To find the biaxial strain in the (0001) plane at which the density of BaAlGe (P-6m2) comes to 4.45 g/cm³ (within 0.01 g/cm³), I did a series of PBE calculations with GPAW. Only 0, +0.75, +1.5 and +2.25 % are available as settings for these runs.

At 0 %, the first result was 4.54 g/cm³. With the current value too high, and given that stretching a crystal usually lowers its density, the sensible next step was +1.5 %. It produced 4.45 g/cm³. This lands close enough to the target of 4.45 g/cm³, and the search ended after two runs.